Adjusting the strain along [110] under uniaxial stress to set the volume per atom of LuVS4 (I4_1/amd)

Calculations at the PET-OMat-S+D3(BJ) level in UPET 0.3.1 were used to locate the strain along [110] under uniaxial stress at which LuVS4 (I4_1/amd) attains a volume per atom of 22.491 Å³, to within 0.005 Å³. Runs can be carried out only at -3, -2, -1 and 0 %, with no intermediate settings.

The search starts at 0 % with a result of 22.518 Å³. With the current value too high, the choice of the next setting follows from the fact that stretching a crystal usually gives it more volume. Accordingly, -1 % is calculated next and yields 22.489 Å³.

Since this is within the tolerance, the search is complete after two runs. Interpolated between the runs, the setting giving precisely 22.491 Å³ lies at about -0.93 %.